Among 14 films with (100) faces that contain nitrogen, we look for one whose band gap equals 2.6 eV, within 0.1 eV, calculating one candidate after another with r2SCAN in the unnamed plane-wave code. Earlier calculations provide the following values of the mean nearest-neighbour distance for the candidates.

```
candidate        crystal structure    film  mean nearest-neighbour distance (Å)
AlGa2N3(100)                  Imm2   9.5 Å                                 1.87
Sc3GaIn2N6(100)               C2/m   9.7 Å                                 2.09
Sc3Al2N5(100)                 C2/m   3.5 Å                                 1.98
Sc3GaN4(100)                I4/mmm   6.7 Å                                 2.16
GaAlN2(100)                  P-4m2  14.1 Å                                 1.88
Ta2Mo2CN(100)                I-4m2   4.3 Å                                 2.11
Ti3CN2(100)                   C2/m  13.5 Å                                 2.06
Ti2N(100)                   rutile   5.0 Å                                 2.01
ZnAlNO(100)                 Pca2_1  13.7 Å                                 1.84
Sc5AlN6(100)                  C2/m  19.9 Å                                 2.16
Sc2GaN3(100)                Cmc2_1   5.4 Å                                 2.00
ZrHfN(100)                    Cmmm   3.7 Å                                 2.19
Zn2GaNO2(100)               Cmc2_1  14.4 Å                                 1.91
CsCSN(100)                    Pnma   4.1 Å                                 1.77
```

Among films with (100) faces that contain nitrogen, a larger mean nearest-neighbour distance mostly goes with a smaller band gap, according to earlier results. The search uses this to choose among the candidates. We start with Ti2N(100), which gives 0.0 eV. The result lies below the target. We move to a smaller mean nearest-neighbour distance and take CsCSN(100) (1.77 Å), which yields 4.9 eV. From a straight line through the two latest points, the target lies at a mean nearest-neighbour distance of about 1.88 Å. Among the rest, GaAlN2(100) with 1.88 Å is closest. It returns 2.6 eV. This crystal is the one the search looks for, so the search ends here.